## A search among crystals that contain gallium for a wanted minimum direct gap

The question is this. Which of 9 crystals that contain gallium has a minimum direct gap of 2.31 eV, within 0.07 eV? The minimum direct gap is calculated for one candidate at a time, with SCAN in VASP. The structures used here come from an earlier relaxation with PBEsol.

Below, the candidates appear with their known mean atomic mass.

| candidate | structure | mean atomic mass (u) |
|---|---|---|
| GaCl3 | R-3c | 44 |
| GaAlN2 | Cm | 31 |
| GaCd2AgS4 | Pmn2_1 | 66 |
| AlGa5As6 | P31m | 69 |
| GaIn3N4 | R-3m | 59 |
| Sc3GaIn3N7 | R3m | 46 |
| Zn2GaAgS4 | Pmn2_1 | 55 |
| GaInO3 | R3c | 47 |
| Al2GaSb3 | P3m1 | 81 |

We draw on earlier results for crystals that contain gallium. In these, a higher mean atomic mass usually comes with a smaller minimum direct gap. The search is guided accordingly.

A first calculation, for Al2GaSb3, gives a minimum direct gap of 0.61 eV. The value is too low. A lower mean atomic mass is called for, so Zn2GaAgS4 comes next (55 u). The result is 2.06 eV. A straight line through the two latest results suggests a mean atomic mass of about 51 u. Since GaInO3 lies nearest, at 47 u, it is calculated next. The value is 2.35 eV. With 2.35 eV for GaInO3, the target is met. The search is finished after three runs.